The question is which of 9 films with (11-20) faces has an electron affinity within 0.1 eV of 3.1 eV. Calculations with PBEsol in SIESTA 5.4.2 are made for one candidate after another. The geometries used here come from an earlier relaxation with r2SCAN.

The band gap of each candidate is known from earlier calculations. The following table lists these values.

\begin{tabular}{lrrr}
\hline
candidate & crystal structure & film & band gap (eV) \\
\hline
GaIn4As5(11-20) & R3m & 4.2 Å & 1.7 \\
Al4Sb3As(11-20) & R3m & 8.5 Å & 0.9 \\
Zn4HgTe5(11-20) & R3m & 8.7 Å & 1.7 \\
MgZn4SeS4(11-20) & R3m & 7.7 Å & 2.7 \\
In3AsPN(11-20) & P3m1 & 7.9 Å & 0.7 \\
NaS(11-20) & P6\_3/mmc & 11.2 Å & 1.2 \\
Ga2In3Sb2As3(11-20) & R3m & 8.6 Å & 0.9 \\
KMgNiIO6(11-20) & P312 & 10.4 Å & 0.3 \\
AlInSbP(11-20) & R3m & 4.3 Å & 1.7 \\
\hline
\end{tabular}

Within films with (11-20) faces, earlier results show a trend. Those whose band gap is larger mostly have an electron affinity that is smaller. This trend guides which candidate is taken next.

The search starts with GaIn4As5(11-20), which gives 3.5 eV. Since the result lies above the target, a crystal with a larger band gap is taken next: MgZn4SeS4(11-20), at 2.7 eV, which gives 3.2 eV. The result meets the target of 3.1 eV within the tolerance. This crystal is the one sought, and the search ends after two runs.